Searching crystals that contain magnesium for a target band gap

Which of 9 crystals that contain magnesium has a band gap of 1.8 eV, within 0.1 eV? To find out, I calculated the band gap with HSE06@PBE in GPAW for one candidate after another. The structures used here had already been relaxed with PBEsol. The mean atomic mass of each candidate was already known. I list it below.

```
candidate          mean atomic mass (u)
MgZn2O3 (P31m)                    33.84
Mg3HgSe2S2 (Cmm2)                 61.95
MgZn5Se6 (Pmm2)                   68.75
MgSnN2 (I-42d)                    42.76
KNaMgF4 (I4mm)                    23.20
MgBeSe2 (P3m1)                    47.81
MgCd2HgTe4 (Cm)                  120.01
Mg4TeS3 (Pm-3m)                   40.12
MgZnCd2Te4 (P3m1)                103.11
```

Among crystals that contain magnesium, the earlier calculations mostly pair a higher mean atomic mass with a smaller band gap. I applied this rule only to crystals that contain magnesium when choosing the next candidate.

First I calculated Mg3HgSe2S2 and got 2.5 eV. To bring the value down, I turned to a crystal with a higher mean atomic mass. That was MgZn5Se6, at 68.75 u, which gave 2.5 eV. That is too high, so I moved to a crystal with a higher mean atomic mass: MgZnCd2Te4, at 103.11 u. It gave 1.8 eV. That is the crystal I was looking for: MgZnCd2Te4, with 1.8 eV, found in three runs.